# Identifying, among crystals of three elements, a crystal with a given density

Among 11 crystals of three elements, a crystal with a density of 6.687 g/cm³, within 0.200 g/cm³, was sought by calculating the density of one candidate after another with PBE+U in SIESTA. The mean atomic mass of each candidate is already known and is listed in the following table.

| candidate | structure | mean atomic mass (u) |
|---|---|---|
| LuVO4 | I4_1/a | 48.3 |
| TiGeO4 | F-43m | 30.7 |
| HfNiF6 | Fm-3m | 43.9 |
| BiVO4 | I4_1/a | 54.0 |
| ScTaO4 | P-4m2 | 48.3 |
| SrHfO3 | cubic perovskite | 62.8 |
| Li8SnO6 | R-3 | 18.0 |
| KZnF3 | cubic perovskite | 32.3 |
| SrTiO3 | cubic perovskite | 36.7 |
| K2NiO2 | I4/mmm | 33.8 |
| TiRuO3 | R-3 | 39.4 |

Earlier results for crystals of three elements show that those with a higher mean atomic mass mostly have a higher density, and this trend guided the choice.

The first candidate is SrTiO3, whose density comes out as 4.884 g/cm³. As the value is below the target, LuVO4 is chosen next for its higher mean atomic mass of 48.3 u, and it gives 6.825 g/cm³. This crystal is therefore the one that was sought, and the search ended there.